Target: a Young's modulus of 69.7 GPa (within 6.0 GPa) among 11 crystals of space group Pm. Candidates are calculated one at a time with PET-OMat-S using UPET. For each candidate, the mean nearest-neighbour distance is known from earlier calculations:

\begin{tabular}{lr}
\hline
candidate & mean nearest-neighbour distance (Å) \\
\hline
Al2Ga5InAs8 & 2.4953 \\
GaIn5N6 & 2.1097 \\
Cu5Au3Sn8 & 2.6527 \\
Ce2Br3Cl3 & 2.9757 \\
PdPt3Si2Ge2 & 2.4742 \\
Cd4Te2SeS & 2.6782 \\
VCo8Si2Ge & 2.3420 \\
Ni3PdPt2Si2 & 2.3882 \\
AlGaIn4P6 & 2.4659 \\
AlGa2InAsP3 & 2.4174 \\
Pd4Ir4Si5Ge3 & 2.4473 \\
\hline
\end{tabular}

The candidates are crystals of space group Pm. Earlier results for crystals of space group Pm indicate that a larger mean nearest-neighbour distance mostly comes with a lower Young's modulus, and this guides which candidate is tried.

1. Starting with GaIn5N6, the calculated Young's modulus is 156.6 GPa.
2. This is too high, so a crystal with a larger mean nearest-neighbour distance is next: AlGa2InAsP3, with 2.4174 Å. It gives 98.2 GPa.
3. A straight line through the last two results puts the target at a mean nearest-neighbour distance of about 2.5676 Å. Al2Ga5InAs8 comes nearest among those left (2.4953 Å) and gives 89.0 GPa.
4. Drawing a straight line through the last two results gives a mean nearest-neighbour distance near 2.6587 Å. Cu5Au3Sn8, with 2.6527 Å, is the closest left and gives 69.1 GPa.

The search stops here, since this crystal meets the target. Total: four runs.